Screening crystals that contain arsenic for a target effective hole mass

The task is to find, among 11 crystals that contain arsenic, a crystal with an effective hole mass of 3.00 mₑ to within 0.03 mₑ. Each candidate is calculated in turn with PBE+D3(BJ) in SIESTA.

Earlier calculations provide the band gap for every candidate, as summarised below.

| candidate | structure | band gap (eV) |
|---|---|---|
| Ga8As3P5 | Pm | 1.050 |
| Ga4In4As3P5 | Cm | 0.533 |
| Al2Ga2SbAs3 | Cm | 0.764 |
| K5Sr2As3 | I4/mmm | 0.364 |
| Ga4SbAsP2 | P-42m | 0.315 |
| Al2GaInSb2As2 | Pmm2 | 0.299 |
| CsRbAs2O4 | Pmc2_1 | 3.589 |
| Al3SbAsP | Cm | 0.721 |
| KSr2AsCl2 | P-6m2 | 0.721 |
| Al2SbAs | P3m1 | 0.405 |
| Al2In3As3P2 | R3m | 0.558 |

Earlier results for crystals that contain arsenic show that those with a larger band gap mostly have a larger effective hole mass, and this guided the choice of candidates.

Starting with KSr2AsCl2, the calculated effective hole mass is 0.94 mₑ. The result is below the target, so CsRbAs2O4, with a larger band gap of 3.589 eV, is calculated next and gives 3.01 mₑ. This crystal therefore meets the target of 3.00 mₑ, which completes the search after two runs.